For Zn3CdO4 (Pm), the share of Zn replaced by Mg is sought at which the volume per atom equals 13.25 Å³ within a tolerance of 0.01 Å³. The calculations use MACE-MPA-0 in MACE. At settings other than 0, 33.3, 66.7 and 100 %, no runs could be done.

Starting at 33.3 %, one obtains 13.39 Å³. As the value is too high and its dependence on the setting is not yet known, a second calculation is performed at 0 %. It yields 13.45 Å³. The change moved the result away from the target, so the setting is taken to the other side, to 66.7 %. This gives 13.32 Å³. Since the result moved toward the target without reaching it, the next run is made further on, at 100 %. It yields 13.25 Å³. With this value the tolerance is met, and the search is complete.